Here it is shown how the biaxial strain in the (001) plane can be found at which the maximum zone-centre phonon frequency without LO shift of AlP (zinc blende) equals 359.5 cm⁻¹ to within 1.0 cm⁻¹. Each run is a calculation with GFN1-xTB in tblite. The choice of settings is limited, since a run can be set up only at -1.6, -0.8, 0, +0.8 and +1.6 %.

At 0 %, the first run gives 369.4 cm⁻¹. Here the result lies too high. To find out which way to go, a second run is needed, and it is made at +1.6 %. A value of 359.2 cm⁻¹ is obtained. The required accuracy has been reached, and the search is finished with two runs.